Finding a crystal with a specified bulk modulus among crystals of space group P4/mmm

A bulk modulus of 56.1 GPa, with a tolerance of 7.0 GPa, is to be found among 8 crystals of space group P4/mmm. Each candidate is calculated separately with r2SCAN in the unnamed code. Earlier calculations provide mean nearest-neighbour distance for all candidates, as summarised below.

```json
[
  {"candidate": "ZrHfSiGe", "mean nearest-neighbour distance (Å)": 2.7027},
  {"candidate": "Ti2CuRu", "mean nearest-neighbour distance (Å)": 2.6488},
  {"candidate": "BaSrGe2O6", "mean nearest-neighbour distance (Å)": 2.0761},
  {"candidate": "Ti3NbN4", "mean nearest-neighbour distance (Å)": 2.1083},
  {"candidate": "Mg5ZnS6", "mean nearest-neighbour distance (Å)": 2.5682},
  {"candidate": "K2ICl", "mean nearest-neighbour distance (Å)": 3.3823},
  {"candidate": "MgTiCo6C2", "mean nearest-neighbour distance (Å)": 2.0066},
  {"candidate": "Al5CuWMo", "mean nearest-neighbour distance (Å)": 2.6606}
]
```

The choice was guided by a trend seen in earlier results for crystals of space group P4/mmm: a larger mean nearest-neighbour distance mostly comes with a lower bulk modulus.

Al5CuWMo was calculated first and gives 163.1 GPa. The value is too high. A candidate with a larger mean nearest-neighbour distance, K2ICl at 3.3823 Å, was calculated next and yields 14.4 GPa. This is too low, so a crystal with a smaller mean nearest-neighbour distance is taken next: ZrHfSiGe, with a mean nearest-neighbour distance of 2.7027 Å. It gives 119.0 GPa. The search is concluded without a match. Based on the results so far and the selection rule used, the sought crystal should have a mean nearest-neighbour distance between 2.7027 Å and 3.3823 Å, but none of the untried candidates falls in that range. The closest result, 14.4 GPa, was obtained for K2ICl.